Locating a prescribed maximum atomic spin moment among films with (110) faces

Which of 8 films with (110) faces has a maximum atomic spin moment of 1.213 μB, to within 0.100 μB? To answer this, candidates are calculated one after another with r2SCAN+rVV10, using the unnamed code. All calculations start from structures that had previously been relaxed with PBE.

The table below records the density of states near the Fermi level of the candidates, taken from earlier calculations.

| candidate | crystal structure | film | DOS within 0.2 eV of the Fermi level (states/eV per atom) |
|---|---|---|---|
| Al2CoRh(110) | P4/mmm | 8.3 Å | 0.33 |
| TiZn2Ni2Au(110) | P4mm | 8.4 Å | 0.58 |
| Fe4Ni(110) | I4/m | 13.5 Å | 0.76 |
| Co(110) | fcc | 7.5 Å | 0.92 |
| Co2PdPt(110) | Pmmm | 6.5 Å | 0.90 |
| ScTaCo2(110) | P4/mmm | 8.7 Å | 0.59 |
| MnFeNi(110) | I4mm | 6.9 Å | 0.67 |
| MnCo2Ni(110) | Pmm2 | 6.1 Å | 0.82 |

Among films with (110) faces, earlier results indicate that a higher density of states near the Fermi level mostly goes with a larger maximum atomic spin moment. The selection of candidates is guided accordingly.

The first candidate is Fe4Ni(110), whose maximum atomic spin moment comes out as 3.193 μB. As the value is too high, the search moved to a lower density of states near the Fermi level, taking ScTaCo2(110) (0.59 states/eV per atom). The outcome was 1.301 μB. This crystal meets the requirement, and the search is accordingly closed.